At which biaxial strain in the (110) plane does the in-plane stress of Hf2N (rutile) come to -12.942 GPa, within 1.000 GPa? This was determined from PBEsol calculations in VASP 6.6.1. Only the settings -2.4, -1.2, +1.2 and +2.4 % are accessible in the present set of runs.

The first run, at +2.4 %, gives 9.797 GPa.

At this stage the result was too high. It is known that more stretching needs more tensile stress, so +1.2 % was chosen next, giving 5.172 GPa.

From a straight line through the two most recent points, the target lies at roughly -3.5 %. At -2.4 %, the closest setting available, we obtain -12.282 GPa.

This lies within the tolerance, and the search for -12.942 GPa ended after three runs.

A full record of the runs, kept in the order of execution, is given in the table below.

| strain (%) | in-plane stress (GPa) |
|---|---|
| 2.4 | 9.797 |
| 1.2 | 5.172 |
| -2.4 | -12.282 |